### Finding the strain along [100] under uniaxial stress that gives W3Mo2Si10 (Fmmm) a set volume per atom

We calculate the volume per atom of W3Mo2Si10 (Fmmm) with PBEsol in VASP 6.6.1 at several values of the strain along [100] under uniaxial stress until it equals 13.797 Å³ within 0.020 Å³. Runs are possible only at 0, +1.5, +3 and +4.5 %.

First, at +3 %, the result is 13.643 Å³. So far the value is too low, and stretching a crystal usually gives it more volume. This points to +4.5 %, giving 13.797 Å³. The result is close enough to 13.797 Å³, so the search is complete after two runs.